Among 14 crystals that contain arsenic, the aim is a Young's modulus of 106.17 GPa within 2.00 GPa. Candidates are calculated one after another with MACE-MPA-0 in MACE. The table below lists the formation energy of each candidate, taken from earlier calculations.

| candidate | formation energy (eV/atom) |
|---|---|
| NiAs2 (fluorite) | -0.07 |
| Lu2BiAs (R-3m) | -1.09 |
| AlGa2BAs2N2 (P3m1) | -0.25 |
| Al3Ga2As3P2 (Cm) | -0.48 |
| Al3BiAsP (Imm2) | -0.28 |
| Al3As2P (P3m1) | -0.52 |
| SrNbAsO6 (P312) | -2.39 |
| Al3Sb3As4P2 (Cm) | -0.13 |
| GaIn4AsP4 (Imm2) | -0.26 |
| AlBSbAs (Pmm2) | 0.10 |
| Ga8As4P3N (R3m) | -0.30 |
| InB2As2P (P3m1) | 0.14 |
| Al3In2As3P2 (R3m) | -0.38 |
| GaIn5SbAs5 (P3m1) | -0.23 |

Since earlier results for crystals that contain arsenic show a lower Young's modulus mostly where the formation energy is higher, the candidates are chosen with this in mind. The search begins with Al3As2P, which gives 97.81 GPa. The next candidate, Lu2BiAs, has a lower formation energy (-1.09 eV/atom), as the last result was too low. It gives 92.60 GPa. The result for Lu2BiAs moved away from the target, against the rule of thumb, so the formation energy is not all that counts. The search continues. For SrNbAsO6, chosen for its lower formation energy of -2.39 eV/atom after a result that was too low, the calculation gives 105.20 GPa. Since the result falls within the tolerance of the target, this crystal is the answer and the search ends.